We searched for the biaxial strain in the (010) plane at which Zr4Cu4HgGe (Cmmm) had an in-plane stress of -2.0 GPa, allowing a deviation of 0.2 GPa. All runs used PBEsol in GPAW. We restricted ourselves to -1, -0.5, +0.5 and +1 %, because no calculations could be carried out at any other setting.

As a starting point we chose -0.5 %. The result was -1.0 GPa.

At this point the value was too high. We knew that more stretching needs more tensile stress, so we chose -1 % as the next setting, on the side that this pointed to. It gave -2.0 GPa.

That result fell within the tolerance of the target, and we ended the search after two runs.